At what pressure does the band gap of AlGa2BN4 (P3m1) come to 4.68 eV, within 0.01 eV? To answer this, we ran calculations with HSE06@PBE in GPAW at a sequence of settings. All calculations start from structures that had previously been relaxed with PBEsol. The set of settings we were able to run comprises 0, 2, 4, 6 and 8 GPa and nothing else.

We began at 0 GPa and obtained 4.40 eV.
Since the first result was too low and had come from a setting at the edge of the range, every remaining candidate lay on a single side of it. The search moved to 4 GPa, and this run gave 4.55 eV.
Drawing a straight line through the two most recent results puts the target near 7.5 GPa. We therefore chose 8 GPa, which is as close as the settings allow, and found 4.68 eV.
The run at 8 GPa gave 4.68 eV, which satisfies the target of 4.68 eV. In total the search took three runs.